Among 15 crystals of space group I4mm, one with a formation energy of -0.46 eV/atom is sought. The tolerance is 0.10 eV/atom. Candidates are calculated one after the other with PBEsol in VASP. The table below gives the known mean atomic mass of each candidate.

```json
[
  {"candidate": "Cs2TeBr5Cl", "mean atomic mass (u)": 92.04},
  {"candidate": "K4Mg4Sb3P", "mean atomic mass (u)": 54.16},
  {"candidate": "BaCaIrO4", "mean atomic mass (u)": 61.95},
  {"candidate": "SnPbTeO2", "mean atomic mass (u)": 97.10},
  {"candidate": "LaScCoO4", "mean atomic mass (u)": 43.83},
  {"candidate": "Ca3HfCrO7", "mean atomic mass (u)": 38.56},
  {"candidate": "ZrHf3Pb4O12", "mean atomic mass (u)": 82.37},
  {"candidate": "FeCoPd", "mean atomic mass (u)": 73.73},
  {"candidate": "BaIn2AgPd", "mean atomic mass (u)": 116.25},
  {"candidate": "Zr4Ti4Ag3Au", "mean atomic mass (u)": 89.75},
  {"candidate": "VSiGe", "mean atomic mass (u)": 50.55},
  {"candidate": "NbMoO5", "mean atomic mass (u)": 38.41},
  {"candidate": "SnPb2TeSe2", "mean atomic mass (u)": 136.44},
  {"candidate": "In4Bi3Sb", "mean atomic mass (u)": 151.00},
  {"candidate": "Hf2Ta3Nb2C7", "mean atomic mass (u)": 83.55}
]
```

The candidates are crystals of space group I4mm. For such crystals of space group I4mm, earlier results link a higher mean atomic mass with a higher formation energy in most cases. The choice relies on this link. Hf2Ta3Nb2C7 is calculated first. Its formation energy is -0.77 eV/atom. Too low. The next pick is Cs2TeBr5Cl, whose mean atomic mass is higher, at 92.04 u. The result is -1.28 eV/atom. The value for Cs2TeBr5Cl lies further off than before. Other things besides the mean atomic mass matter. The search proceeds. Since the value is below the target, the next choice is BaIn2AgPd, whose mean atomic mass is higher at 116.25 u. The result is -0.42 eV/atom. This is the crystal sought. The search is complete.